The task: find one of 12 crystals of space group P4/mmm whose mean nearest-neighbour distance is 2.78 Å, within 0.03 Å. We calculate candidates one by one with PBE in Quantum ESPRESSO.

The mean atomic mass of every candidate is already known. The table lists it.

```
candidate   mean atomic mass (u)
TiW                       115.85
Ni6SiGe                    56.61
Cu3Os                      95.22
SiH2Se                     27.27
TaCo2Ir                   122.76
AgMo3                      98.93
Ti3Ga                      53.33
CuSnPF                     58.06
Ni4CuAgSn2                 80.45
LaYNi2O6                   44.12
TaNbRu2                   119.00
PtRh                      149.00
```

We draw on earlier results for crystals of space group P4/mmm. In these, a higher mean atomic mass mostly means a larger mean nearest-neighbour distance. That steers the choice. Ni4CuAgSn2 goes first. It gives 2.61 Å. This is too low. So we pick a crystal with a higher mean atomic mass: AgMo3, with 98.93 u. It gives 2.74 Å. We need a higher value, so we move to a higher mean atomic mass. TiW has 115.85 u and gives 2.68 Å. The rule of thumb fails for TiW. Its value moves the wrong way. The mean atomic mass explains only part of the trend. The search continues. We need a higher value, so we move to a higher mean atomic mass. TaCo2Ir has 122.76 u and gives 2.64 Å. Against expectation, TaCo2Ir takes us further from the target. Other factors besides the mean atomic mass matter. We keep searching. We need a higher value, so we move to a higher mean atomic mass. PtRh has 149.00 u and gives 2.76 Å. This is the crystal we are looking for, so the search ends.